Tuning the mean nearest-neighbour distance of CoSbS (P2_13) by strain along [001] under uniaxial stress

Calculations with PBE in VASP 6.6.1 determine the strain along [001] under uniaxial stress at which the mean nearest-neighbour distance of CoSbS (P2_13) comes to 2.379 Å, within 0.001 Å. The available settings are limited to -1.5, -1, -0.5 and 0 %.

The run at 0 % comes first and gives 2.395 Å. So far the value was too high. The next setting, -1 %, lies on the side indicated by the fact that stretching a crystal usually moves its atoms apart. Its result was 2.379 Å. This is within the tolerance. The search ends after two runs.